At what share of Si replaced by Sn is the lattice parameter b of Si3GeO8 (Immm) 6.16 Å, to within 0.03 Å? We find out with MACE-MPA-0 calculations in MACE 0.3.16. Runs are possible only at 0, 33.3, 66.7 and 100 %.

The first run, at 66.7 %, gives 6.54 Å. The value is too high. To learn which way it moves, we run at 0 % as well and obtain 6.06 Å.

Since the results at 0 % and 66.7 % bracket the target, we try 33.3 % in between and get 6.22 Å. The search ends without a match. The target of 6.16 Å lies between the results for 0 % and 33.3 %, two neighbouring settings, yet both miss by more than the tolerance. 33.3 % comes closest and gives 6.22 Å. Linear interpolation puts the target at about 21 %.